## Screening crystals of three elements for a given effective electron mass

Using PBE in CP2K 2026.2, I calculate the effective electron mass of one candidate at a time, looking among 13 crystals of three elements for a value of 0.29 mₑ within 0.04 mₑ.

Earlier calculations give the band gap of each candidate:

| candidate | band gap (eV) |
|---|---|
| Cd2TeS (P-4m2) | 0.40 |
| HfTiS4 (P2_1/m) | 0.68 |
| NaCrO2 (C2/m) | 1.77 |
| Cd4SeS3 (P-43m) | 0.85 |
| NaAg4Cl5 (C2/m) | 1.34 |
| CdZnS2 (P3m1) | 1.24 |
| Ca3Sc2N4 (C2/c) | 2.30 |
| Ga3AlN4 (Pm) | 2.20 |
| Sr3Ti2O7 (I4/mmm) | 1.84 |
| Al3Sb2As (P3m1) | 0.35 |
| Au2PbS3 (Cc) | 0.35 |
| Cd2SnF6 (Cmmm) | 2.22 |
| Al3PN2 (Cmc2_1) | 2.60 |

Earlier results for crystals of three elements show that those with a larger band gap mostly have a larger effective electron mass. I use this to guide the choice. The first candidate is Cd2SnF6, and its effective electron mass comes out as 0.63 mₑ. That is too high, so I turn to a crystal with a smaller band gap: CdZnS2, at 1.24 eV. It gives 0.14 mₑ. A linear estimate places the target at about 1.54 eV in band gap. Among the remaining crystals, NaAg4Cl5 (1.34 eV) is nearest. Its result is 0.30 mₑ. This crystal fits the requirement. Search complete.